The question is which of 11 single layers has an effective electron mass of 0.410 mₑ, within 0.010 mₑ. We calculate the effective electron mass with PBEsol in GPAW, one candidate at a time. Each candidate's minimum direct gap is already known from earlier calculations, and the table shows them.

```
candidate      minimum direct gap (eV)
In4Se3S                          1.821
Sn3ICl5                          2.200
HfSn3S8                          1.257
SrBiS2F                          0.733
BiSb3S6                          1.028
AgBiP2Se6                        1.454
In2S3                            1.804
CdH2O2                           2.215
Ba3ICl5                          4.984
SrBiO2F                          1.377
Sb2As2Te2SeS3                    0.826
```

Among single layers, a larger minimum direct gap has mostly gone with a larger effective electron mass in earlier results, so we can use the minimum direct gap as a guide.

So we try BiSb3S6 first, and the effective electron mass is 0.157 mₑ. The value is below the target, so we move to CdH2O2, with its larger minimum direct gap of 2.215 eV. It gives 0.441 mₑ. Fitting a straight line through the last two results gives a minimum direct gap near 2.085 eV. We pick Sn3ICl5, at 2.200 eV, the nearest one left, and get 0.384 mₑ. So where does that leave us? Going by the results so far and the rule we used to steer the search, the crystal we want should have a minimum direct gap somewhere between 2.200 eV and 2.215 eV. None of the candidates we haven't tried yet falls in that window. The closest we got was Sn3ICl5, at 0.384 mₑ, so after three runs this is where the search ends without a match.